### Which of the films with (10-10) faces has the ionisation energy we want?

In this exercise I search 13 films with (10-10) faces for an ionisation energy of 6.25 eV, within 0.08 eV, calculating one candidate at a time with HSEsol in VASP. Before these calculations, I relaxed the crystal structures with a different method, PBE.

For each candidate, the band gap is known from earlier work, and I collect the values in the following table.

| candidate | crystal structure | film | band gap (eV) |
|---|---|---|---|
| Sc2GaN3(10-10) | P-3m1 | 10.9 Å | 2.0 |
| CaMgS2(10-10) | R-3m | 4.5 Å | 3.1 |
| MgTe(10-10) | NiAs type | 11.0 Å | 2.1 |
| Sc2AlN3(10-10) | P-3m1 | 13.4 Å | 1.8 |
| ZnS(10-10) | P6_3mc | 16.7 Å | 2.9 |
| Sn2PbS3(10-10) | P-3m1 | 14.5 Å | 1.2 |
| AlN(10-10) | wurtzite | 5.4 Å | 3.7 |
| YAl2N3(10-10) | P-3m1 | 13.4 Å | 1.1 |
| SiC(10-10) | wurtzite | 13.4 Å, H-capped | 3.5 |
| Zn2SeS(10-10) | P6_3mc | 3.4 Å | 3.3 |
| CuCl(10-10) | wurtzite | 13.2 Å | 2.6 |
| Zn3Se2S(10-10) | P6_3mc | 6.9 Å | 2.9 |
| BP(10-10) | wurtzite | 16.6 Å | 1.1 |

Earlier results for films with (10-10) faces show that those with a larger band gap mostly have a higher ionisation energy. I use this to choose the next candidate.

For Zn3Se2S(10-10), the first candidate, I get an ionisation energy of 6.42 eV. I need a lower value, so I go to a crystal with a smaller band gap. For CuCl(10-10), with 2.6 eV, I get 6.69 eV. This does not follow the rule of thumb: the result for CuCl(10-10) is further from the target. So band gap is not everything, and the search goes on. Since the value is too high, I move to MgTe(10-10), whose band gap is smaller at 2.1 eV. The result is 6.20 eV. With this result I have found the crystal I was looking for.